The transverse speed of sound of 11 crystals that contain aluminium is calculated one candidate at a time, with WC in SIESTA, until one comes within 0.1 km/s of 2.8 km/s.

For each candidate, the mean atomic mass is known in advance. The values are:

```
candidate,structure,mean atomic mass (u)
AlCuSn,Ima2,70
GaAlSb2,P3m1,85
Al2S3,R-3c,30
AlAs,zinc blende,51
Al2Au,antifluorite,84
Al2SbAs,P3m1,63
AlSb,wurtzite,74
GaAlP2,P-4m2,40
ZnAlSbSe,R3m,73
Al2CuAuSe4,I-4,79
Al2Pt,antifluorite,83
```

In selecting candidates, use was made of the observation that crystals that contain aluminium with a higher mean atomic mass mostly have a lower transverse speed of sound, according to earlier results.

The first candidate is AlCuSn, with a calculated transverse speed of sound of 2.3 km/s. The result lies below the target, so Al2SbAs, whose mean atomic mass is lower at 63 u, is calculated next. It yields 2.8 km/s. This crystal is therefore the one sought.